## Determination of the biaxial strain in the (010) plane at which HfGe2SnO8 (Cmm2) attains a target minimum direct gap

For HfGe2SnO8 (Cmm2), the biaxial strain in the (010) plane giving a minimum direct gap of 1.43 eV, with a tolerance of 0.05 eV, was searched for. The calculations were carried out at the PBEsol level using VASP. Calculations can be performed only at the following settings: -2.4, -1.2, 0, +1.2 and +2.4 %.

The starting point was 0 %, for which 1.79 eV was found. The first value lies above the target. To establish which way to proceed, a second run was carried out at -2.4 %. The result was 2.31 eV. A linear estimate from the two most recent runs gives about +1.7 %. Since +1.2 % is the nearest available setting, it was used. The result was 1.53 eV. The direction of the last step was correct, but a larger change was required. At +2.4 %, 1.27 eV was obtained. The search is ended without a suitable setting. For the neighbouring settings +1.2 % and +2.4 %, results on either side of 1.43 eV were obtained, and neither lies within the tolerance. The nearest result, 1.53 eV, was given by +1.2 %. Linear interpolation between the two places the target at about +1.7 %.